Search among films that contain zirconium for a target electron affinity

Among 12 films that contain zirconium, one with an electron affinity of 5.081 eV, within 0.200 eV, was sought. Each candidate was calculated in turn with r2SCAN in VASP. The structures used here came from an earlier relaxation with PBEsol.

Earlier calculations had already given the band gap of every candidate. These values are listed below.

| candidate | crystal structure | film | band gap (eV) |
|---|---|---|---|
| Li2ZrN2(10-11) | P-3m1 | 5.0 Å | 1.8 |
| ZrSiO4(110) | F-43m | 8.8 Å | 1.5 |
| ZrGeO4(001) | – | 10 Å, O at the surface | 4.5 |
| ZrSnS4(110) | – | 8 Å, S at the surface | 1.2 |
| ZrSiN2F2(010) | – | 7 Å, F at the surface | 3.1 |
| ZrHfSO3(010) | – | 10 Å, S at the surface | 2.7 |
| ZrSiSeO3(110) | – | 9 Å, Se at the surface | 1.6 |
| SrZrO3(100) | Pnma | 5.8 Å | 3.9 |
| Zr4HfO10(101) | I4/m | 8.5 Å | 4.4 |
| ZrSiSO3(110) | – | 9 Å, S at the surface | 2.5 |
| Zr3Si3Br2N6F4(010) | – | 7 Å, Br at the surface | 3.2 |
| Ca2ZrSnS6(010) | P2_1/c | 14.0 Å | 1.2 |

The candidates were ordered using earlier results for films that contain zirconium: in those, a larger band gap mostly meant a smaller electron affinity.

For ZrSiO4(110), the first candidate, the electron affinity came out as 4.589 eV.

The value was below the target. A smaller band gap was needed, and ZrSnS4(110), at 1.2 eV, gave 5.228 eV.

This one fell within the tolerance and was taken as the result of the search for 5.081 eV.